Tuning the band gap of MgZn3Si2Sn2N8 (C2) through the strain along [100] under uniaxial stress

The task is to find the strain along [100] under uniaxial stress at which MgZn3Si2Sn2N8 (C2) has a band gap of 1.499 eV, to within 0.004 eV, using calculations with PBE+D3(BJ) in SIESTA. The crystal structures used here had been relaxed beforehand with PBE. Keep in mind that runs are available only at -1.2, 0, +1.2 and +2.4 %, so the answer has to be one of these values.

A first run at 0 % gives a value of 1.552 eV.

Because the result is too high and a single run says nothing about the direction, we add a run at +2.4 %. The result is 1.497 eV.

This result is within the tolerance, which completes the search.

An interpolation between the runs places the exact value of 1.499 eV at about +2.31 %.